## Finding a crystal with a chosen mean nearest-neighbour distance among crystals that contain tantalum

We want a crystal with a mean nearest-neighbour distance of 2.7392 Å, give or take 0.0090 Å, from a set of 12 crystals that contain tantalum. Each candidate gets its own r2SCAN+D3(BJ) calculation in VASP 6.6.1. The mean atomic mass of every candidate is already known and listed below.

```
candidate   structure  mean atomic mass (u)
Ta3ReS8         P-6m2                    82
TaNbSe2S2        P3m1                    83
TaMoSe2S2        P3m1                    83
ScTaS6             Pm                    52
Ta3NbSe8         Imm2                   106
TaMo3Te3S5         Pm                    84
Ti2TaSnSe8       P2/m                    86
TaMo3Se8        P-6m2                    92
HfTaSe2S2        P2/m                    97
TaWTe2Se2       P-6m2                   130
TaSe2        P6_3/mmc                   113
TaTe2            C2/m                   145
```

Among crystals that contain tantalum, a higher mean atomic mass has mostly gone with a larger mean nearest-neighbour distance in earlier results. That guides the choice here.

Candidate one is TaMoSe2S2, which gives 2.4884 Å. The value falls short, so we pick TaTe2, with a higher mean atomic mass of 145 u. Its result is 2.7359 Å. That does it. TaTe2 gives 2.7359 Å, close enough to 2.7392 Å.